Matching a wanted film height for BiSb3Te4Se2 (single layer) by adjusting the share of Sb replaced by Sc

The task is to find the share of Sb replaced by Sc that puts the film height of BiSb3Te4Se2 (single layer) at 7.067 Å, with a tolerance of 0.007 Å. We calculate with PET-OMAD-S, using UPET. The available settings are 0, 33.3, 66.7 and 100 %. There are no runs at any other setting.

The first run is at 66.7 % and gives 7.014 Å. 0 % next, since the result is too low and a single run shows no direction. It gives 7.082 Å.

Since the target lies between the values at 0 % and 66.7 %, we pick 33.3 % from that range. Result: 7.064 Å. That meets the target of 7.067 Å within the tolerance, which ends the search. If we interpolate between runs, the value 7.067 Å falls at about 27.7 %.